Crystals of space group P-3m1 that contain selenium with a target density: a computational search

To identify which of 10 crystals of space group P-3m1 that contain selenium has a density of 6.87 g/cm³ within 0.09 g/cm³, we compute the density of individual candidates sequentially with PBE in VASP.

The table below lists the previously known mean atomic mass of each candidate.

| candidate | mean atomic mass (u) |
|---|---|
| PdPt2Se6 | 108 |
| GaGe2Se | 73 |
| Pb3TeSe2 | 151 |
| ZnCd2Se3 | 88 |
| Ga2SnSe4 | 82 |
| MgCd3Se2 | 87 |
| TiGeSe4 | 73 |
| Cd4Se3 | 98 |
| PdPt3Se8 | 110 |
| SnSe2 | 92 |

As earlier results for crystals of space group P-3m1 that contain selenium show, candidates whose mean atomic mass is higher usually have a density that is higher as well. The search is steered by this trend.

1. For the first candidate, Pb3TeSe2, the calculation yields 7.93 g/cm³.
2. The result being too high, the search proceeds to PdPt3Se8, whose mean atomic mass of 110 u is lower. It returns 7.21 g/cm³.
3. The linear estimate based on the preceding two results gives a mean atomic mass of roughly 91 u. We therefore calculate SnSe2 (92 u), the closest remaining candidate, and obtain 5.04 g/cm³.
4. A linear estimate from the two most recent results suggests a mean atomic mass of approximately 107 u. The nearest remaining candidate is PdPt2Se6, with 108 u, which yields 7.01 g/cm³.
5. From a straight line through the last two results, a mean atomic mass of about 107 u is expected to meet the target. The remaining candidate nearest to this is Cd4Se3, at 98 u, giving 6.28 g/cm³.

The search ends without a crystal meeting the target of 6.87 g/cm³. Given the computed values and the selection rule, a suitable crystal should have a mean atomic mass in the range 98 u to 108 u, yet no untried candidate lies in that range. The nearest value, 7.01 g/cm³, was obtained for PdPt2Se6.